For LiZr2Hf (Pmm2), the strain along [001] under uniaxial stress is varied until the calculated volume per atom equals 21.67 Å³ within 0.01 Å³. All runs use MACE-MPA-0 in MACE 0.3.16. Calculations are available only at the settings -1.5, -0.75, 0, +0.75 and +1.5 %.

A first calculation at 0 % gives a value of 21.53 Å³.

The value so far is too low. Since stretching a crystal usually gives it more volume, the next run used +1.5 %, which gave 21.67 Å³.

This is close enough to the target of 21.67 Å³, and the search stops.